Finding the biaxial strain in its plane that sets the band gap of SiGe2P3 (single layer)

At which biaxial strain in its plane does the band gap of SiGe2P3 (single layer) reach 1.20 eV, within 0.03 eV? Calculations with PBE+D3(BJ) in VASP answer this. Before these calculations, the structures had been relaxed with PBE. Only the values 0, +1.5, +3 and +4.5 % can be sampled in the calculations.

A first run at 0 % yields 1.74 eV. Run one used the outermost setting, and the value came out too high. The remaining settings are all on one side. The search moved to +3 %. This run gave 1.38 eV. The last two runs, joined by a straight line, point to about +4.5 %. At +4.5 %, the nearest available setting, the result is 1.19 eV. This meets the target of 1.20 eV within the tolerance. The search ends.